Among 13 crystals of four elements, find one with a minimum direct gap of 2.082 eV (tolerance 0.100 eV). Calculations: LDA in VASP 6.6.1, one candidate per run. The crystal structures used here were relaxed with PBEsol first.

Known mean atomic mass of each candidate:

| candidate | mean atomic mass (u) |
|---|---|
| TiSi2Ge3N8 (Pm) | 31.00 |
| NaLiGa2Se4 (C222_1) | 60.66 |
| ScZnInO4 (R3m) | 41.31 |
| CaZr2PbO6 (P4/mmm) | 52.57 |
| SiGeN2O (P2_1) | 28.95 |
| LaYNb2O8 (C2) | 45.13 |
| Ge2SnTe2Se (P3m1) | 99.69 |
| Pb5TeSe2S2 (I4mm) | 138.57 |
| Ba2ZrTiO6 (Pmm2) | 50.97 |
| ScAlCu2O4 (C2/m) | 32.88 |
| Sr2ZrHfO6 (Pmm2) | 54.09 |
| Ba2YNbO6 (P4/mmm) | 55.25 |
| Zn5CdTe5Se (P3m1) | 96.36 |

Going by past results for crystals of four elements, those with a higher mean atomic mass mostly show a smaller minimum direct gap, and the candidate is chosen accordingly.

1. First up: Ge2SnTe2Se, giving 0.344 eV.
2. As the value fell short of the target, Sr2ZrHfO6, whose mean atomic mass is lower at 54.09 u, was calculated next and gave 3.720 eV.
3. Since the value is too high, the next candidate is Zn5CdTe5Se, whose mean atomic mass is higher (96.36 u). Result: 0.310 eV.
4. Fell short. Next, Ba2YNbO6, whose mean atomic mass is lower at 55.25 u, gives 2.010 eV.

So this one matches 2.082 eV, and the search ends here.